At which biaxial strain in the (11-20) plane does Ti (hcp) have a volume per atom of 17.483 Å³, within 0.010 Å³? Calculations with spline MEAM in LAMMPS provide the answer. We cannot choose the setting freely, because runs are possible only at -0.5, 0, +0.5 and +1 %.

We start at 0 % and obtain 17.397 Å³. As stretching a crystal usually gives it more volume, and the present value is too low, the search moves towards +1 %. With this setting we obtain 17.587 Å³.

A straight line through the last two runs reaches the target at about +0.45 %. The nearest setting available is +0.5 %, which gives 17.490 Å³. This is within the tolerance of the target, so the search ends here.